## Selecting among films that contain tellurium by their ionisation energy

Our target is an ionisation energy of 4.3 eV, within 0.1 eV, among 9 films that contain tellurium. Candidates are calculated one at a time with PBEsol in VASP 6.6.1. All structures were taken from an earlier relaxation with PBE.

Earlier calculations give the band gap for every candidate, as summarised in the following table.

\begin{tabular}{lrrr}
\hline
candidate & crystal structure & film & band gap (eV) \\
\hline
BiSbTe2S(010) & C2/m & 8.4 Å & 0.91 \\
CaTiTeO2(11-20) & P3m1 & 3.7 Å & 1.60 \\
Cd3TeSeS(100) & Imm2 & 4.4 Å & 1.60 \\
Ge2TeS(010) & Cm & 8.1 Å & 0.90 \\
Zn3Te2S(100) & I-4m2 & 4.2 Å & 1.75 \\
Bi2TeO2(101) & I4/mmm & 7.7 Å & 0.89 \\
Ge2BiSbTe5(010) & Cm & 12.3 Å & 0.67 \\
Li2Ga2TeSe3(11-20) & – & 8 Å, Te at the surface & 1.19 \\
Sn3Te2(010) & P2\_1/m & 6.0 Å & 0.18 \\
\hline
\end{tabular}

Earlier results for films that contain tellurium show that those with a larger band gap mostly have a higher ionisation energy, and we use this to guide the choice among them.

We begin with Zn3Te2S(100), whose ionisation energy comes out at 5.3 eV. The value lies above the target, so we move to Ge2BiSbTe5(010), whose smaller band gap of 0.67 eV should help. It gives 4.8 eV. To bring the result down, we pick a crystal with a smaller band gap, namely Sn3Te2(010) (0.18 eV), and obtain 4.3 eV. The result falls within the tolerance, so this is the crystal the search was after.